### Matching the minimum direct gap of BaSrHfTiO6 (Pmmm) to a target by changing the strain along [001] under uniaxial stress

We search for the strain along [001] under uniaxial stress that brings the minimum direct gap of BaSrHfTiO6 (Pmmm) to 2.781 eV ± 0.007 eV. All runs use r2SCAN in VASP 6.6.1. Structures were taken from an earlier relaxation with PBEsol. The choice of setting is limited to -3, -2, -1 and 0 %.

We start at 0 %. The result is 2.925 eV.

The starting setting was at the edge of the range, and its value is too high. So the search can only move one way. Next is −1 %, with a result of 2.897 eV.

That moved toward the target but fell short. At −2 %, further on, the result is 2.859 eV.

The direction was right, the step too short. We continue to −3 % and get 2.785 eV.

This meets the target. At −3 % the value is 2.785 eV. The search took four runs.